Target: density of CoNi2Pt2Si4 (P3m1) equal to 8.78 g/cm³ within 0.01 g/cm³, varying strain along [0001] under uniaxial stress. Method PBE, code VASP. The setting can only take the values -1, -0.5, 0, +0.5 and +1 %.

I began at 0 % and got 8.72 g/cm³. The value so far is too low. Since stretching a crystal usually lowers its density, the next setting to try is -0.5 %, which gives 8.75 g/cm³. A straight line through the last two runs hits the target at about -1.00 %. The nearest available setting is -1 %, which gives 8.78 g/cm³. Within tolerance. The answer is -1 %, with 8.78 g/cm³ (three runs in total).

The full list of runs, in order of execution:

\begin{tabular}{lr}
\hline
strain (\%) & density (g/cm³) \\
\hline
0 & 8.72 \\
-0.5 & 8.75 \\
-1 & 8.78 \\
\hline
\end{tabular}